## Search over biaxial strain in the (11-20) plane for a target in-plane stress of LiNbO3 (R3c)

At which biaxial strain in the (11-20) plane does LiNbO3 (R3c) reach an in-plane stress of -4.4 GPa, within 0.7 GPa? This is determined by calculations with PBEsol in SIESTA 5.4.2. Runs exist for -3, -1.5, +1.5 and +3 % only. Other settings are not covered.

The first run, at +3 %, gives 6.6 GPa.

Value so far: too high. Physically, more stretching needs more tensile stress. The search therefore moves to -1.5 %, with the result -3.9 GPa.

That lies within the tolerance, so no further runs are made.